The question is at which pressure the Fermi velocity of Ir (fcc) reaches 7.59 ×10⁵ m/s, within 0.01 ×10⁵ m/s. This can be answered with calculations using PBE in VASP. The set of settings is fixed at 0, 1.5, 3 and 4.5 GPa, and runs outside that set are not possible.

I started at 0 GPa, which gives 7.50 ×10⁵ m/s. At an end of the range, the first value was too low. There is nothing further out to try, so the search steps inward to 3 GPa, where the value is 7.59 ×10⁵ m/s. That counts as a match for the target, and the search is finished after two runs.